My goal was an in-plane stress of 2.71 GPa for LaYCuO4 (Aem2), within 0.50 GPa, by adjusting the biaxial strain in the (010) plane. I did the calculations in VASP at the PBE level. Runs are possible only at -2.4, -1.2, +1.2 and +2.4 %.

The first calculation was at −1.2 %. It came out at −2.72 GPa. The value so far was too low. Since more stretching needs more tensile stress, I knew which side to go to, and the next run at +1.2 % gave 2.58 GPa. That falls within the tolerance, so I did not need further runs. It took two runs in all.